Adjusting the pressure to give Li8PtO6 (R-3) a chosen mean nearest-neighbour distance

Here I looked for the pressure that gives Li8PtO6 (R-3) a mean nearest-neighbour distance of 1.92 Å, allowing a deviation of 0.01 Å. All runs used PET-OMat-S in UPET 0.3.1. One thing to be aware of is that the setting cannot be varied freely. Runs are possible at 0, 2.5, 5 and 10 GPa and at no other values.

The first run, at 0 GPa, gives 1.94 Å. The current result is too high, and pressure usually brings the atoms closer together. Putting those two together, the next setting to try was 5 GPa. It gave 1.90 Å. A linear estimate from the last two runs suggests 2.5 GPa. I ran the nearest available setting, 2.5 GPa, and got 1.92 Å. Since this is within the tolerance, the search is finished, with three runs in total.